# The strain normal to the plane of GaIn3N4 (Pm) as we varied the biaxial strain in the (001) plane

We wanted to find the biaxial strain in the (001) plane at which GaIn3N4 (Pm) had a strain normal to the plane of 0.90 %, give or take 0.20 %. For that we ran PBEsol+D3(BJ) in SIESTA 5.4.2. Only the settings -2, -1, +1 and +2 % are admissible for the calculations.

To begin with we ran at +1 %, and the result was -0.89 %. Since a crystal that is stretched in a plane usually gets thinner across it, and our value was too low, we went to -1 % next. It came out at 0.90 %. That landed within the tolerance, which ended the search.